Using rev-vdW-DF2 in VASP, runs at several settings of the pressure are made until the mean nearest-neighbour distance of Ge4Se3S (Pm) lies within 0.0010 Å of 2.5373 Å. Calculations are available only at 0, 1, 2, 3 and 4 GPa.

The first run, at 0 GPa, gives 2.5427 Å.

Given that pressure usually brings the atoms closer together and that the present value is too high, the next run uses 1 GPa. Its result is 2.5379 Å.

This run is within the tolerance, and the search concludes after two runs.